Aim: find the pressure at which the change in volume per atom of GeSnTe2 (Pmn2_1) reaches -11.1 %, within 0.4 %. Calculations with rev-vdW-DF2 in CP2K 2026.2 answer this. Only the settings 1, 2, 3 and 4 GPa can be computed.

The search starts at 1 GPa. The result is -3.8 %. Run 1 was at an end of the available range. The value was too high. The search continues on the one remaining side. Setting 3 GPa gives -9.2 %. The last two runs define a straight line. It meets the target near 3.7 GPa. The closest setting is 4 GPa, which gives -11.3 %. This is close enough. The search stops.